### Selection of a crystal with a specified density from crystals that contain carbon

It was to be determined which of 15 crystals that contain carbon has a density of 14.433 g/cm³ within 0.400 g/cm³. Candidates were calculated one after the other using MACE at the MACE-MPA-0 level.

The following table lists the candidates together with their known mean atomic mass.

\begin{tabular}{lrr}
\hline
candidate & structure & mean atomic mass (u) \\
\hline
Ta5WC6 & Cmmm & 96.72 \\
In6TeC3S2 & Cm & 76.39 \\
TiVC & R3m & 36.94 \\
Ta6C2N & P312 & 124.86 \\
NbW3C4 & P4/mmm & 86.56 \\
TiTaAlC & P-3m1 & 66.95 \\
V4CN3 & Pmmm & 32.23 \\
CuRuBC & Amm2 & 46.86 \\
TiTaSiC & R3m & 67.23 \\
ZrWC2 & P3m1 & 74.77 \\
VMnAlC & P3m1 & 36.22 \\
ZrTi3C4 & Cmmm & 35.36 \\
SiSn2C3 & Cmc2\_1 & 50.26 \\
TaSi5C6 & Pm & 32.79 \\
Ti4In2CO & P-3m1 & 56.14 \\
\hline
\end{tabular}

In earlier results for crystals that contain carbon, candidates with a higher mean atomic mass mostly showed a higher density as well. The search is directed accordingly. The calculations began with V4CN3, whose density came out as 6.159 g/cm³. Since the last result was too low, a candidate with a higher mean atomic mass was taken. For Ta5WC6 (96.72 u), 14.523 g/cm³ was obtained. The target of 14.433 g/cm³ is thus met within the tolerance, and the search is concluded after two runs.